Which of 11 films with (11-20) faces has a surface energy of 0.7 J/m², within 0.1 J/m²? To answer this, we calculate the surface energy with MACE-MPA-0 in MACE, one candidate at a time. For each candidate, the mean nearest-neighbour distance is known from earlier calculations:

```
candidate          crystal structure    film  mean nearest-neighbour distance (Å)
NaCrS2(11-20)                  P-3m1   7.0 Å                                2.417
AlInO3(11-20)                    R3m  11.5 Å                                1.912
HfMoCN(11-20)                   P3m1   5.9 Å                                2.057
LuB2(11-20)                   P6/mmm   8.0 Å                                2.028
MgZn3Se2S2(11-20)               P3m1   7.8 Å                                2.372
Ge2SnTeSe2(11-20)               P3m1   6.2 Å                                2.614
TaSiC2(11-20)                   P3m1   4.8 Å                                1.883
VC(11-20)                    WC type   8.4 Å                                2.036
Ag2O(11-20)                CdI2 type   7.7 Å                                2.287
LaYO3(11-20)                   P-3m1   7.5 Å                                2.253
GaInSb2(11-20)                  P3m1   6.7 Å                                2.704
```

Earlier results for films with (11-20) faces show that those with a larger mean nearest-neighbour distance mostly have a lower surface energy, and this guides the choice of candidates.

The search starts with Ge2SnTeSe2(11-20), which gives 0.3 J/m².

As the value falls short of the target, a crystal with a smaller mean nearest-neighbour distance is chosen next. This is NaCrS2(11-20), at 2.417 Å, and the result is 0.7 J/m².

Since the result lies within the tolerance of the target, this is the crystal we were searching for.